## Finding a crystal with the wanted band gap among crystals that contain gallium

The target was a band gap of 1.347 eV, within 0.200 eV, and the candidates were 16 crystals that contain gallium. I calculated them one at a time with G0W0@PBE in VASP. Before these runs, the structures had already been relaxed with LDA.

The table below gives the known mean atomic mass of each candidate.

```
candidate     structure  mean atomic mass (u)
AlGaO3              R3c                  28.9
Al3GaIn2N6         P3m1                  38.7
Ga2S3              Imm2                  47.1
Ga2AsP            P-4m2                  61.3
GaSb           wurtzite                  95.7
AlGa2As3           P3m1                  65.2
GaSb        zinc blende                  95.7
GaInO3         P6_3/mmc                  46.5
Ga3AsP2           I-4m2                  57.7
GaAlP2           Pmc2_1                  39.7
Ga4AsP3            Amm2                  55.8
NaGaF4             R-3m                  28.1
Al3GaSb4          P-4m2                  79.7
Ga4AsP3            Pmm2                  55.8
GaP                R-3m                  50.3
Al2GaInP4            Pm                  45.3
```

In earlier results for crystals that contain gallium, the band gap was mostly smaller when the mean atomic mass was higher, which I used to pick the next candidate.

The search began with Ga2S3, for which I got 2.877 eV. That was too high, so I took a crystal with a higher mean atomic mass next: Ga2AsP, with a mean atomic mass of 61.3 u. It gave 1.672 eV. From a linear estimate based on the last two results, the target corresponded to a mean atomic mass of roughly 65.1 u. The closest remaining candidate was AlGa2As3, at 65.2 u, which gave 1.761 eV. The step to AlGa2As3 led away from the target, against expectation, so the mean atomic mass did not tell the whole story. The search continued. Since the value was too high, I went for Al3GaSb4, with a higher mean atomic mass of 79.7 u. It came out at 1.387 eV. That was within the tolerance of the target, so this crystal was the one I was looking for.